At which strain along [1-100] under uniaxial stress does the mean nearest-neighbour distance of Zn5Ga (P-6m2) attain 2.641 Å, within a tolerance of 0.004 Å? This question is addressed by PET-MAD-S 1.6 calculations in UPET. Calculations could be carried out only at -4.5, -3, -1.5 and 0 %.

At 0 %, the first result is 2.669 Å.

The current value is too high. As stretching a crystal usually moves its atoms apart, the appropriate next setting is −1.5 %, for which the calculation returned 2.639 Å.

This value lies within the tolerance, and the search therefore ends after two runs.